Which of the crystals of space group Pm has the wanted volume per atom?

The task is to find, among 12 crystals of space group Pm, a crystal whose volume per atom is 33.642 Å³, to within 0.700 Å³. Each candidate is calculated in turn with r2SCAN in VASP. For each candidate we already know the mean atomic mass, as the following table shows.

| candidate | mean atomic mass (u) |
|---|---|
| Ga4As2BrCl | 68.0 |
| Zr2HfTiN2 | 72.8 |
| Ta5Pt3Si8 | 107.2 |
| Mg3Zn4CdO8 | 35.9 |
| In4BiSbP2 | 106.5 |
| Zn4SeS3 | 54.6 |
| Al4NiCuRhRu | 54.3 |
| Al3InP4 | 40.0 |
| AlIn7Sb2As6 | 95.2 |
| AlIn2P2N | 55.4 |
| Ni3PtSi4 | 60.4 |
| Ge4Bi3SbTe10 | 128.6 |

The choice is guided by earlier results for crystals of space group Pm. In these, a higher mean atomic mass mostly comes with a larger volume per atom.

1. The first candidate is Ga4As2BrCl, with a volume per atom of 27.525 Å³.
2. Below the target: a higher mean atomic mass is needed, and In4BiSbP2, at 106.5 u, gives 30.972 Å³.
3. As the value falls short of the target, a crystal with a higher mean atomic mass is chosen next. This is Ta5Pt3Si8, at 107.2 u, and the result is 15.079 Å³.
4. The result for Ta5Pt3Si8 moved away from the target, against the rule of thumb. So the mean atomic mass is not all that counts. The search continues. As the value falls short of the target, a crystal with a higher mean atomic mass is chosen next. This is Ge4Bi3SbTe10, at 128.6 u, and the result is 33.265 Å³.

That is close enough to 33.642 Å³, and the search ends with this crystal.